For Sr4Sb2O (I4/mmm), the shear strain between [100] and [001] is varied until the band gap reaches 0.772 eV within 0.006 eV. All runs use PBEsol in FLEUR. Runs are available only at the following settings: 0, +2.25, +4.5 and +6.75 %.

The search starts at 0 %, where the result is 0.889 eV. With the first run at an end of the range and its value too high, only one direction is left to explore. The workflow continues with +2.25 %: 0.866 eV. The direction was right, the step too small. Continuing to +6.75 % gives 0.774 eV. With this result inside the tolerance, the workflow finishes after three runs.